# Screening crystals that contain hafnium for a target Young's modulus

We search 13 crystals that contain hafnium for one with a Young's modulus of 46.72 GPa to within 8.00 GPa, computing each candidate in turn with SevenNet-0+D3(BJ) in SevenNet 0.13.0.

For each candidate, the mean nearest-neighbour distance is known from earlier calculations and is listed below.

| candidate | mean nearest-neighbour distance (Å) |
|---|---|
| BaHfSO2 (P4/mmm) | 2.37 |
| Y4HfGe3O14 (R-3m) | 2.00 |
| Mg2HfSiO6 (R3) | 1.89 |
| Hf3Se2S4 (Cm) | 2.56 |
| HfPtSe4 (P2/m) | 2.56 |
| HfTiPb2O6 (Amm2) | 2.03 |
| Zr3HfO8 (C2/c) | 2.08 |
| Hf2SiSnO8 (Imm2) | 1.92 |
| HfSi2GeO8 (Cmm2) | 1.83 |
| Hf4SN4O (Cm) | 2.04 |
| HfTiBr2N2 (P2_1/m) | 2.23 |
| ThCa2HfBr12 (Pmm2) | 2.87 |
| Zr3HfSe6S2 (Pm) | 2.62 |

The choice of the next candidate follows a trend seen in earlier results for crystals that contain hafnium: a larger mean nearest-neighbour distance mostly accompanies a lower Young's modulus.

For Y4HfGe3O14, the first candidate, the Young's modulus comes out as 236.64 GPa. This is too high, so a crystal with a larger mean nearest-neighbour distance follows: Zr3HfSe6S2, with 2.62 Å. It gives 47.80 GPa. The search concludes with this crystal, which matches the target.